The question is which of 17 crystals of space group Cmmm reaches a Young's modulus of 197.5 GPa, within 10.0 GPa. We answer it by calculating one candidate after the other with PET-OMAD-S in UPET. Earlier calculations give the following values of volume per atom for the candidates.

| candidate | volume per atom (Å³) |
|---|---|
| Ti4Al3Si | 15.26 |
| WMo | 15.53 |
| TaMo | 16.36 |
| Al4RuOs | 13.73 |
| AlGaCu10Hg4 | 13.86 |
| BaSrAl8 | 22.35 |
| Hf4C3O | 12.06 |
| HfV2Si3 | 14.13 |
| ZrHfCo4Si4 | 13.06 |
| Al3PtRh2 | 13.51 |
| Cr2MoO9 | 13.28 |
| Ti4Al3Ga | 15.58 |
| VWO4 | 10.27 |
| W2MoSe9 | 31.42 |
| Ta2MoO8 | 13.74 |
| YSc6InN8 | 11.73 |
| TiMoS4 | 18.33 |

Earlier results for crystals of space group Cmmm show that those with a larger volume per atom mostly have a lower Young's modulus. We use this to guide the choice.

1. The first candidate is TaMo, and its Young's modulus comes out as 167.9 GPa.
2. The result is below the target. We therefore try Ti4Al3Si, with a smaller volume per atom of 15.26 Å³, and obtain 164.4 GPa.
3. Here the rule of thumb fails: the result for Ti4Al3Si moved away from the target. The volume per atom alone does not fix the outcome, and we keep searching. We fall short of the target, so the next candidate is Al4RuOs, with a smaller volume per atom of 13.73 Å³. Its result is 275.6 GPa.
4. Joining the last two results by a straight line, we expect the target at a volume per atom near 14.80 Å³. The closest remaining candidate is HfV2Si3 (14.13 Å³), which gives 143.4 GPa.
5. The value lies below the target. Moving to a smaller volume per atom, we calculate Ta2MoO8, whose volume per atom is 13.74 Å³, and get 197.4 GPa.

This is the crystal we were looking for, and the search ends here after five runs.